Here I looked for the pressure that gives LiZnB2 (P-6m2) a volume per atom of 10.046 Å³, allowing a deviation of 0.030 Å³. All runs used PBE in VASP. Keep in mind that we can only run the calculations at 0, 2, 4 and 6 GPa, so the answer has to be one of those settings.

The first run, at 0 GPa, gives 10.440 Å³. The current result is too high, and pressure lowers the volume per atom. Putting those two together, the next setting to try was 2 GPa. It gave 10.234 Å³.

If the value changed linearly, the target would be reached near 3.8 GPa. So the next run is at 4 GPa, the nearest setting available, giving 10.047 Å³. This result is within the tolerance, which ends the search.

If it helps, this table lists each run from the first to the last.

```
pressure (GPa)  volume per atom (Å³)
0                             10.440
2                             10.234
4                             10.047
```